### Tuning the density of ZnSnO3 (R3c) by biaxial strain in the (0001) plane

Aim: find the biaxial strain in the (0001) plane at which ZnSnO3 (R3c) has a density of 6.64 g/cm³ (tolerance 0.01 g/cm³). Method: PBE, run in VASP 6.6.1. Calculations are limited to the settings -3.6, -2.4, -1.2 and 0 %.

Began at 0 % and got 6.56 g/cm³.

-2.4 % next, because the value is too low and stretching a crystal usually lowers its density. Result: 6.73 g/cm³.

A straight line through the last two runs reaches the target at about -1.1 %. Nearest available setting is -1.2 %, which gives 6.64 g/cm³.

This is close enough to 6.64 g/cm³, so the search ends here, after three runs.